# Tuning the strain along [001] under uniaxial stress to reach a chosen transverse strain in Ru5Si3 (Pbam)

Take Ru5Si3 (Pbam). We change its strain along [001] under uniaxial stress until the transverse strain is 1.010 %, within 0.090 %. The calculations are PET-OMat-S, done in UPET. The catch is that runs exist for -2.4, -1.2, +1.2 and +2.4 % and for nothing in between.

At +2.4 %, the first run gives -0.839 %. The value came out too low. What we know is that a crystal that is stretched in one direction usually shrinks across it. So -1.2 % is the sensible next step. It gives 0.471 %.

Draw a straight line through the last two runs. It hits the target at about -2.7 %. The nearest setting we can use is -2.4 %, and it gives 0.975 %. That does it. At -2.4 % we get 0.975 %, which counts as 1.010 %. We needed three runs.

Below is the full list of runs. Each row is one run, in the order it was made.

| strain (%) | transverse strain (%) |
|---|---|
| 2.4 | -0.839 |
| -1.2 | 0.471 |
| -2.4 | 0.975 |